Aim: find among 10 crystals that contain germanium one whose minimum direct gap is 2.21 eV, within 0.09 eV. Candidates are run one by one with PBE in VASP 6.6.1.

From earlier work, the mean nearest-neighbour distance of each candidate is as follows.

```
candidate                  mean nearest-neighbour distance (Å)
ZrSi2GeO8 (I-4)                                         1.7271
GeTeO4 (Cmmm)                                           1.9826
Y2GeTe4 (I-4m2)                                         3.0450
Ge3Sn3N8 (Imm2)                                         2.0176
HfTiGe2O8 (C222)                                        1.9371
Ge2CO6 (C222)                                           1.5520
ZrGeSn2O8 (I-4)                                         1.9510
HfSiGe2O6 (P4/mmm)                                      2.0072
GeSiO3 (cubic perovskite)                               1.9545
HfSiGe4N8 (C2/m)                                        1.9353
```

Among crystals that contain germanium, a larger mean nearest-neighbour distance has mostly gone with a smaller minimum direct gap in earlier results. The search uses this as a guide. The calculation for HfSiGe2O6, the first candidate, gives 1.34 eV. As the result is below the target, the next candidate should have a smaller mean nearest-neighbour distance. ZrSi2GeO8, at 1.7271 Å, comes out at 2.23 eV. That is the one. Two runs in all.